Our question concerns AlB2N3 (Amm2): what pressure brings its minimum direct gap to 3.177 eV, give or take 0.004 eV? To find out, we run rev-vdW-DF2 calculations in Quantum ESPRESSO 7.5. The calculations in this exercise can only be run at the following settings: 0, 1, 2 and 3 GPa.

At 1 GPa, where we start, the calculation gives 3.095 eV. Because the result is too low and a single run says nothing about the direction, we add a run at 2 GPa. The result is 3.175 eV. This lies within the tolerance of the target, so the search ends here.